Which of these 10 crystals that contain sulfur has a band gap of 4.000 eV, to within 0.200 eV? We find out by calculating candidates one after another with HSE06 in VASP 6.6.1. The geometries were taken as relaxed with PBE, a different method from the one used for these results. Each candidate's mean atomic mass is known beforehand and is listed here.

| candidate | structure | mean atomic mass (u) |
|---|---|---|
| MgS | P6_3mc | 28 |
| Mg3HgSeS3 | P3m1 | 56 |
| SnBi2Te2S2 | I-4m2 | 122 |
| Na3SI | R3m | 46 |
| CdPbS2 | P3m1 | 96 |
| TaNbS5 | Pm | 62 |
| Zn3BeS4 | P-43m | 42 |
| Hf3TiS8 | P-4m2 | 70 |
| AgSbS2 | C2/c | 73 |
| TaTeS | F-43m | 114 |

Earlier results for crystals that contain sulfur show that a higher mean atomic mass mostly goes with a smaller band gap. We use that to guide the choice.

Starting with TaNbS5, we get a band gap of 0.000 eV. The result is below target, so a lower mean atomic mass is called for. MgS has 28 u and comes out at 4.450 eV. From the last two runs, a linear estimate suggests a mean atomic mass near 31 u. Zn3BeS4 is closest among the rest at 42 u, and it comes out at 3.897 eV. So this is the one, and the search ends here.